Here 10 crystals of space group P3m1 that contain carbon are searched for an elastic constant C11 of 309 GPa, within 8 GPa, with one candidate at a time calculated by PET-MAD-S 1.6 in UPET.

For each candidate, earlier calculations give the formation energy shown in the table.

\begin{tabular}{lr}
\hline
candidate & formation energy (eV/atom) \\
\hline
HfTi4NbC6 & -1.00 \\
Zr2TaSiC4 & -0.22 \\
TiMo3CN3 & -0.74 \\
V2WCN2 & -0.89 \\
TaNbC & -0.67 \\
ZrTa2SiC4 & -0.19 \\
TaWSiC & -0.27 \\
Ru2Mo2P3C & -0.22 \\
SiPbC2 & 0.84 \\
GeSn2C & 0.62 \\
\hline
\end{tabular}

Since earlier results for crystals of space group P3m1 that contain carbon show a higher formation energy mostly going with a lower elastic constant C11, the candidates are chosen accordingly.

1. First comes TaWSiC, with an elastic constant C11 of 376 GPa.
2. That is too high, so a crystal with a higher formation energy comes next: ZrTa2SiC4, whose formation energy is -0.19 eV/atom. It gives 308 GPa.

Since this is within the tolerance of the target value, this crystal is the one that was looked for, found after two runs.